Target: a minimum direct gap of 2.76 eV (tolerance 0.01 eV) for SrTiO3 (cubic perovskite), adjusted through the shear strain between [001] and [110]. Method: LAK, VASP. The computed settings are restricted to 0, +1.5, +3 and +4.5 %.

The first run, at 0 %, gives 2.82 eV.

A value that is too high at the very end of the range leaves only the settings on one side to be tried, and the search accordingly moved to +3 %, where the result was 2.69 eV.

The last two results, connected by a straight line, meet the target at about +1.4 %. At +1.5 %, the closest available setting, the result is 2.76 eV.

This value lies within the tolerance of the target, and the search stops here.